Among 8 crystals with the spinel structure, which reaches a mean nearest-neighbour distance of 1.891 Å to within 0.010 Å? Calculations with SevenNet at the SevenNet-l3i5 level, one crystal at a time, decide it.

The mean atomic mass is already known for all candidates:

| candidate | mean atomic mass (u) |
|---|---|
| Mg2GeO4 | 26 |
| Mg2SnO4 | 33 |
| Mg2PbO4 | 46 |
| Sc2ZnO4 | 31 |
| Zn2SiO4 | 32 |
| AlFe2O4 | 29 |
| In2CdSe4 | 94 |
| Mg2SiO4 | 20 |

The choice is guided by earlier results for crystals with the spinel structure: where the mean atomic mass is higher, the mean nearest-neighbour distance is mostly larger. For Sc2ZnO4, the first candidate, the result is 2.069 Å. Too high. Next is Mg2SiO4, with the lower mean atomic mass of 20 u, giving 1.796 Å. The last two results, joined by a straight line, suggest a mean atomic mass of roughly 24 u. The remaining candidate nearest to it, Mg2GeO4 at 26 u, yields 1.887 Å. That matches 1.891 Å within tolerance, and this crystal is the one looked for, found after three runs.